We look for the strain along [1-100] under uniaxial stress that brings the mean nearest-neighbour distance of HfPtSe2S2 (P3m1) to 2.5029 Å, allowing a deviation of 0.0004 Å. Each run uses PBE+D3(BJ) in VASP. Calculations can only be carried out at the following settings: -1, 0, +1 and +2 %.

At 0 %, the first calculation gives 2.5104 Å. The value so far is too high. Since stretching a crystal usually moves its atoms apart, the next setting to try is -1 %, which gives 2.5031 Å. That result is close enough to 2.5029 Å, and the search stops after two runs.